**Which of the crystals that contain gallium has the minimum direct gap I was after**

I wanted to find, among 11 crystals that contain gallium, one with a minimum direct gap of 1.446 eV give or take 0.100 eV. Each candidate was calculated in turn with r2SCAN+rVV10 in VASP. All geometries had been relaxed with r2SCAN before I ran these calculations. Here are the candidates with their known mean atomic mass:

```
candidate     structure  mean atomic mass (u)
Al2Ga2SbAs3        Amm2                  67.5
GaAlAs2             R3m                  61.6
ZnAlGaS4            I-4                  41.5
GaInCdTe4          P222                 115.3
AlGa2Ag3S6         P31c                  56.9
LiGaSeS      I2_12_12_1                  46.9
Al2Ga3Sb5          Imm2                  87.2
Ga4As3P           P-43m                  66.8
GaIn3N4            P3m1                  58.8
Ga3SbN4              Cm                  48.4
AlGa2Sb2As         Imm2                  80.8
```

For crystals that contain gallium, earlier results show that those with a higher mean atomic mass mostly have a smaller minimum direct gap, so I used that to guide the choice.

I started with Ga4As3P, which gives 1.248 eV.

The value is too low, so GaAlAs2 is tried next for its lower mean atomic mass of 61.6 u. It gives 1.309 eV.

Linearly, the last two results point to a mean atomic mass of about 49.9 u. The nearest remaining crystal is Ga3SbN4 with 48.4 u. It comes out at 1.450 eV.

So this is the crystal I was looking for.